Screening crystals that contain boron for a target minimum direct gap

Which of these 11 crystals that contain boron has a minimum direct gap of 3.28 eV, within 0.09 eV? We calculate the minimum direct gap one candidate at a time, using PBEsol+D3 in SIESTA 5.4.2.

The table lists the mean nearest-neighbour distance for each candidate, from earlier calculations.

```
candidate         mean nearest-neighbour distance (Å)
BSbO4 (P6_422)                                  1.547
AlBN2 (P-4m2)                                   1.693
BaB2S4 (Cc)                                     2.042
Al2BP3 (P3m1)                                   2.170
BN (zinc blende)                                1.565
MgB2Cl8 (P-3m1)                                 1.919
AlIn2BN4 (I-4)                                  1.784
Ga3BAs4 (P-43m)                                 2.256
Al3BN4 (P-43m)                                  1.734
B4Sb3As (I-42m)                                 2.163
MgB2Br8 (P-3m1)                                 2.081
```

The choice follows a trend seen in earlier results. For crystals that contain boron, those with a larger mean nearest-neighbour distance mostly have a smaller minimum direct gap.

The first run is on BN. It gives 8.87 eV. The result is above target. We move to a larger mean nearest-neighbour distance and pick Al2BP3 (2.170 Å). Result: 1.22 eV. Linear estimate from the last two results: mean nearest-neighbour distance near 2.007 Å. Closest remaining candidate: BaB2S4, at 2.042 Å. Result: 2.50 eV. A linear estimate puts the target at about 1.964 Å in mean nearest-neighbour distance. The nearest candidate left is MgB2Cl8, with 1.919 Å. Result: 3.34 eV. The target was 3.28 eV. This crystal meets it, so the search stops.